Among 12 films that contain indium, I look for one with a band gap of 1.500 eV, allowing 0.070 eV either way. Each candidate is calculated separately with r2SCAN in VASP 6.6.1.

The table shows the mean nearest-neighbour distance of the candidates, taken from earlier calculations.

| candidate | crystal structure | film | mean nearest-neighbour distance (Å) |
|---|---|---|---|
| GaInSbP(11-20) | P3m1 | 8.4 Å | 2.493 |
| ScIn2N3(100) | Cmc2_1 | 16.0 Å | 2.105 |
| In3AsPN(11-20) | P3m1 | 7.9 Å | 2.342 |
| Al2GaInTe3Se(010) | Immm | 14.6 Å | 2.830 |
| InAlN2(11-20) | R3m | 8.3 Å | 1.912 |
| Al3InN4(010) | Cm | 4.8 Å | 1.857 |
| InAgSe2(11-20) | R-3m | 5.9 Å | 2.652 |
| In3Sb2As(010) | Imm2 | 13.5 Å | 2.711 |
| AlIn2P2N(11-20) | P3m1 | 3.8 Å | 2.178 |
| Ga2InSbAs2(11-20) | P3m1 | 4.3 Å | 2.479 |
| InCuTe2(110) | I-42d | 4.5 Å | 2.585 |
| GaInO3(11-20) | R3c | 5.3 Å | 1.956 |

For films that contain indium, earlier results suggest that the band gap is mostly smaller where the mean nearest-neighbour distance is larger. I let this guide the search.

First I calculate Al2GaInTe3Se(010), which gives 0.000 eV.

The result lies below the target. Next I take ScIn2N3(100), with a smaller mean nearest-neighbour distance of 2.105 Å, and obtain 1.510 eV.

This is the crystal I was looking for, so the search ends here.